The uniaxial stress of Au4Br2N3Cl (C2) is to be brought to 1.5 GPa, within 0.1 GPa, by choosing the strain along [100] under uniaxial stress. PBE calculations in CP2K are used. The possible settings are -3, -1.5, +1.5 and +3 %. Values between them were not calculated.

The first run, at −3 %, gives −1.4 GPa.

The result so far was too low. Since more stretching needs more tensile stress, the next run used −1.5 %. It gave −0.7 GPa.

A straight line through the last two runs reaches the target at about +3.2 %. The nearest available setting is +3 %. It gives 1.5 GPa.

The value is within the tolerance of the target, so the search stopped.

Each run described above is listed below. The rows follow the order of the runs.

```json
[
  {"strain (%)": -3, "uniaxial stress (GPa)": -1.4},
  {"strain (%)": -1.5, "uniaxial stress (GPa)": -0.7},
  {"strain (%)": 3, "uniaxial stress (GPa)": 1.5}
]
```